Adjusting biaxial strain in the (001) plane to reach a specified minimum direct gap in HfSi2SnO8 (Imm2)

Which biaxial strain in the (001) plane gives HfSi2SnO8 (Imm2) a minimum direct gap of 4.897 eV, to within 0.007 eV? This is determined by calculations with HSE06@PBE in GPAW. Before these calculations, all structures were relaxed with r2SCAN. The choice of setting is restricted to -0.8, 0, +0.8 and +1.6 %.

At 0 %, the result is 4.843 eV. This is under the target. A second point is needed to see which way to move, so the next run is at +1.6 %: 4.752 eV. The last two results, joined by a straight line, reach the target at about -0.95 %. At -0.8 %, the nearest available setting, the result is 4.896 eV. This matches the target within tolerance. Three runs in total.